The aim was to find which of 15 crystals of space group R3m that contain oxygen had a density of 6.566 g/cm³, within 0.200 g/cm³. The density was calculated with MACE-MPA-0 in MACE for one candidate at a time.

For all candidates, the mean atomic mass was available beforehand. The values are listed below.

| candidate | mean atomic mass (u) |
|---|---|
| SnPbO3 | 75 |
| Mg2Zn2CdO5 | 37 |
| ZnAl3GaCdO8 | 33 |
| CaTi2PbO6 | 44 |
| Ca2Zn3O5 | 36 |
| InAgO2 | 64 |
| Mg3ZnO4 | 25 |
| KTaO3 | 54 |
| CdSnO2 | 66 |
| ZrTiSnPbO6 | 56 |
| KAgO | 54 |
| K2ZrAlBO6 | 28 |
| CrInFeO4 | 41 |
| Mg3CdSiSnO8 | 33 |
| ZrSi2GeO8 | 29 |

The choice of candidates was guided by earlier results for crystals of space group R3m that contain oxygen, in which the density was mostly higher where the mean atomic mass was higher.

For SnPbO3, the first candidate, the calculated density was 8.626 g/cm³.

As the value exceeded the target, the next candidate was ZrTiSnPbO6, whose mean atomic mass was lower at 56 u. The result was 6.584 g/cm³.

This crystal matched the target of 6.566 g/cm³, and the search ended after two runs.